For HgF2 (fluorite), we look for the pressure at which the effective hole mass equals 2.356 mₑ within a tolerance of 0.030 mₑ. The answer is found by running r2SCAN calculations in VASP 6.6.1 at several settings. Calculations in this data set can be run only at 0, 1.5, 3 and 6 GPa, and no intermediate settings are available.

The first run, at 0 GPa, gives 2.573 mₑ.

The search began at one end of the settings, where the result turned out too high. Only one direction was left open after that, and the following run, at 1.5 GPa, gave 2.490 mₑ.

Drawing a straight line through the two most recent results puts the target at about 3.9 GPa. The closest setting that can be used is 3 GPa, which gives 2.413 mₑ.

Moving in the same direction as before, since the previous step fell short, the next run at 6 GPa yields 2.278 mₑ.

Between the neighbouring settings 3 GPa and 6 GPa the result passes the target of 2.356 mₑ, but neither of them lands within the tolerance, and no setting satisfies the search. The nearest result belongs to 3 GPa, with 2.413 mₑ. Interpolating linearly between the two gives an estimate of about 4.3 GPa.